Among 11 crystals of three elements, we search for one with a volume per atom of 18.7 Å³ within 0.7 Å³, calculating each candidate separately with PBE in VASP.

The following table gives the known mean atomic mass of each candidate.

```json
[
  {"candidate": "Au2SnS3", "structure": "Cc", "mean atomic mass (u)": 101},
  {"candidate": "YAl5N6", "structure": "P2/m", "mean atomic mass (u)": 26},
  {"candidate": "Cd2HgS3", "structure": "P3m1", "mean atomic mass (u)": 87},
  {"candidate": "ScFeO3", "structure": "R32", "mean atomic mass (u)": 30},
  {"candidate": "InAuSe2", "structure": "P3m1", "mean atomic mass (u)": 117},
  {"candidate": "NaCuO2", "structure": "C2/m", "mean atomic mass (u)": 30},
  {"candidate": "CaZn8Cr4", "structure": "I4/mmm", "mean atomic mass (u)": 59},
  {"candidate": "Lu3Cr2Si3", "structure": "Cmcm", "mean atomic mass (u)": 89},
  {"candidate": "LaMn2Ge2", "structure": "I4/mmm", "mean atomic mass (u)": 79},
  {"candidate": "Ni2GeBi", "structure": "Amm2", "mean atomic mass (u)": 100},
  {"candidate": "Cu5PdSn2", "structure": "Pmm2", "mean atomic mass (u)": 83}
]
```

Among crystals of three elements, a higher mean atomic mass has mostly come with a larger volume per atom in earlier results. The search used this to decide which candidate to try.

For the first candidate, NaCuO2, the result is 12.2 Å³.

This is too low, so a crystal with a higher mean atomic mass is next: CaZn8Cr4, whose mean atomic mass is 59 u. It gives 16.0 Å³.

A straight line through the last two results puts the target at a mean atomic mass of about 80 u. Of the remaining candidates, LaMn2Ge2 comes nearest (79 u), and it gives 18.3 Å³.

This is within the tolerance, and the search ended after three runs with this crystal.